The question here is at which biaxial strain in the (001) plane the mean nearest-neighbour distance of Al2GaInO6 (Cm) reaches 1.898 Å, to within 0.001 Å. We answer it with PBE calculations in Quantum ESPRESSO 7.5. Keep in mind that the search is limited to the settings -1, 0, +1 and +2 %, because runs can only be carried out at these.

We begin at 0 % and obtain 1.891 Å.

The result so far is too low. Since stretching a crystal usually moves its atoms apart, the next setting should lie on the side that corrects this, so we ran +1 %, which gave 1.894 Å.

Drawing a straight line through the last two results, we expect the target near +2.3 %. We take the closest setting we can, +2 %, and get 1.898 Å.

That is close enough to the target of 1.898 Å, and no further runs were needed. In total the search took three runs.